A crystal is sought among 16 crystals with the Heusler structure whose volume per atom lies within 0.300 Å³ of 13.918 Å³. The candidates are calculated in turn with SevenNet-l3i5, run in SevenNet.

Known mean atomic masses of the candidates:

```
candidate  mean atomic mass (u)
Cu2AgSn                      88
LiPd2Sn                      85
TiNbRu2                      86
Ru2SiGe                      76
LiAg2Ge                      74
CrAlFe2                      48
CoRu2Sn                      95
AlFeCo2                      50
AlFe2Mo                      59
Ni2AuSn                     108
LuInAu2                     171
LiGa2Ru                      62
TiTaRu2                     108
Ni2OsSi                      84
FeRu2Pb                     116
LiMg2Au                      63
```

Among crystals with the Heusler structure, earlier results show a common trend: the higher the mean atomic mass, the larger the volume per atom, in most cases. This trend directs the search.

1. The first candidate is LiPd2Sn. Its volume per atom comes out as 16.073 Å³.
2. The result is above the target. The next candidate should have a lower mean atomic mass, and AlFe2Mo (mean atomic mass 59 u) gives 12.542 Å³.
3. From a linear estimate, the target corresponds to a mean atomic mass of roughly 69 u. We therefore calculate LiAg2Ge, whose mean atomic mass of 74 u is nearest to this, and obtain 16.698 Å³.
4. The last two points, taken on a straight line, give about 64 u as the mean atomic mass for the target. The nearest remaining crystal is LiMg2Au, at 63 u, and it yields 17.872 Å³.
5. Against the rule of thumb, LiMg2Au lies further from the target than the previous candidate. Factors other than the mean atomic mass also play a part. The search continues. Since the value exceeds the target, we turn to a crystal with a lower mean atomic mass, LiGa2Ru (62 u). Its result is 14.011 Å³.

Since this value is within the tolerance of the target, the crystal is the one sought, found after five runs.